We sought, among 14 crystals that contain gallium, a crystal with a volume per atom of 11.3 Å³ to within 0.7 Å³. Candidates were calculated one after another with PBE using VASP 6.6.1.

The following table gives the known mean atomic mass of each candidate.

<table>
<tr><th>candidate</th><th>structure</th><th>mean atomic mass (u)</th></tr>
<tr><td>Al3Ga3P5N</td><td>Pmm2</td><td>38.25</td></tr>
<tr><td>Sc5GaN6</td><td>Cm</td><td>31.55</td></tr>
<tr><td>AlGa5In2O12</td><td>P1</td><td>39.86</td></tr>
<tr><td>AlGaIn4Sb6</td><td>P3m1</td><td>107.21</td></tr>
<tr><td>GaInN2</td><td>F-43m</td><td>53.14</td></tr>
<tr><td>AlGaO3</td><td>I4/mcm</td><td>28.94</td></tr>
<tr><td>AlGa3Sb3N</td><td>P3m1</td><td>76.93</td></tr>
<tr><td>Ga4In2Sb4AsP</td><td>Pm</td><td>91.79</td></tr>
<tr><td>GaIn3As2P2</td><td>P-4m2</td><td>78.25</td></tr>
<tr><td>V2GaPd2Rh</td><td>P-3m1</td><td>81.23</td></tr>
<tr><td>Al2Ga2SbAs3</td><td>Fmm2</td><td>67.49</td></tr>
<tr><td>Y3Ga2N5</td><td>R-3m</td><td>47.62</td></tr>
<tr><td>GaAl3N4</td><td>P-43m</td><td>25.84</td></tr>
<tr><td>GaPt12GeSn2</td><td>I4/mmm</td><td>170.05</td></tr>
</table>

The choice of candidates was guided by earlier results for crystals that contain gallium, in which a higher mean atomic mass mostly goes with a larger volume per atom.

For Ga4In2Sb4AsP, the first candidate, the calculation yields 29.2 Å³. Since the result is too high, GaAl3N4, whose mean atomic mass is lower at 25.84 u, was calculated next, giving 10.9 Å³. With the tolerance met, this crystal is identified as the one sought.